Which of 14 crystals of three elements has a Young's modulus of 148.54 GPa, within 5.00 GPa? The Young's modulus is calculated with MACE-MPA-0 in MACE 0.3.16 for one candidate at a time.

Values of the volume per atom for all candidates are available from earlier calculations and appear below.

```
candidate  structure  volume per atom (Å³)
Zr3Sn3N8          R3                 15.96
LiSbO2          R-3m                 13.01
LuTaO4            P1                 12.79
LiTi2Ag         P4mm                 17.24
Cu3Au5Sn8       C2/m                 22.14
Ti5Pd3Si8         Pm                 14.73
ZnCd2N2       I4/mmm                 14.95
Co6PbSb       P4/mmm                 13.27
AlMo4Se8       F-43m                 20.83
FeAuPd6       P4/mmm                 15.41
NbMo2Si6        C222                 13.85
Ge5Sn4Pb         R3m                 29.86
GeSnS2            Cm                 23.24
La2YO2        I4/mmm                 28.50
```

For crystals of three elements, earlier results indicate that the Young's modulus is mostly lower where the volume per atom is larger. The search uses this as a guide.

First comes Ge5Sn4Pb, with a Young's modulus of 39.67 GPa. Too low a result calls for a smaller volume per atom, and GeSnS2, with 23.24 Å³, gives 37.67 GPa. Contrary to the rule of thumb, GeSnS2 moved the result away from the target. The volume per atom therefore does not decide everything, and the search continues. Next, because the value is too low, comes Zr3Sn3N8, whose volume per atom of 15.96 Å³ is smaller. Its result is 66.14 GPa. Since the result is too low, the next candidate has a smaller volume per atom. This is LuTaO4, at 12.79 Å³, and it gives 169.44 GPa. Taking a straight line through the last two results, a volume per atom of about 13.43 Å³ should meet the target. This makes Co6PbSb, at 13.27 Å³, the next choice, and it gives 149.11 GPa. The crystal thus meets the target within the tolerance, and the search ended.